### Finding the thickness of a film with (001) faces that gives AlAu2 (I4/mmm) a target work function

At which thickness of a film with (001) faces does the work function of AlAu2 (I4/mmm) reach 4.762 eV, within 0.010 eV? We answer this with a series of PBEsol calculations in GPAW. Because the runs could be performed only at 4.4, 8.8, 13.1 and 17.5 Å, the search for the wanted value is restricted to these settings.

At 13.1 Å, the initial run gives 4.899 eV.
This is too high, and a single run does not show which way to go, so a second run is made at 17.5 Å. It gives 4.970 eV.
The last step went the wrong way, so the next run is at 4.4 Å, on the other side. It gives 4.765 eV.
This meets the target of 4.762 eV within the tolerance, and the search stops.